Using Tersoff in LAMMPS, we looked for the biaxial strain in the (001) plane at which the mean nearest-neighbour distance of SiGe (zinc blende) comes to 2.3956 Å, allowing a deviation of 0.0010 Å. The available runs are restricted to -0.75, 0, +0.75 and +1.5 %, and intermediate settings were not computed.

Starting at 0 %, we obtain 2.3996 Å. It is known that stretching a crystal usually moves its atoms apart. As the value so far is too high, the search turned to −0.75 %, where the result was 2.3925 Å. Since the target of 2.3956 Å lies between the results for −0.75 % and 0 %, which are neighbours among the available settings, and neither is within the tolerance, the search finds no suitable setting. The best is −0.75 % with 2.3925 Å. A straight line through both results meets the target near −0.42 %.